# Adjustment of share of Si replaced by Sn to reach the required volume per atom of MgSiN2 (P3m1)

At which share of Si replaced by Sn does the volume per atom of MgSiN2 (P3m1) come to 13.7 Å³, within 0.2 Å³? PET-OMAD-S+D3(BJ) calculations in UPET 0.3.1 were used to find out. The available runs covered 0, 25, 50, 75 and 100 %, and nothing in between or beyond.

The search started at 75 %, which gave 12.9 Å³.

This was too low. With only one run, the direction was not yet known, so a second run was made at 100 %. It gave 13.7 Å³. The tolerance was met, and the search ended here.